Runs with PBE in VASP 6.6.1 are used to find a crystal with a volume per atom of 10.2 Å³, within 0.3 Å³. There are 10 crystals that contain carbon to choose from, and they are calculated one at a time.

The following table gives the mean atomic mass of each candidate, known beforehand.

| candidate | structure | mean atomic mass (u) |
|---|---|---|
| DyVC4 | Pbam | 44 |
| Ta4AlGeC2 | P-6m2 | 106 |
| Ta3Nb3C4 | P3m1 | 87 |
| Bi2CS | Cm | 116 |
| In2Pt10TeC | Pmmm | 166 |
| Hf2TaC2N | P3m1 | 96 |
| ZrTa3C4 | Pmm2 | 85 |
| Zr2HfCN2 | Cmcm | 67 |
| NbRuCN | P3m1 | 55 |
| V6Ni11B4C | C2/m | 46 |

The choice of candidates is guided by earlier results. For crystals that contain carbon, those with a higher mean atomic mass mostly have a larger volume per atom.

1. The first run is for Ta4AlGeC2. It gives 14.4 Å³.
2. This result is too high. A crystal with a lower mean atomic mass is therefore next. This is Zr2HfCN2, with a mean atomic mass of 67 u. It gives 12.3 Å³.
3. The target is lower than this. A lower mean atomic mass is needed. V6Ni11B4C, with 46 u, yields 10.3 Å³.

This value is close enough to the target. No further crystal is checked.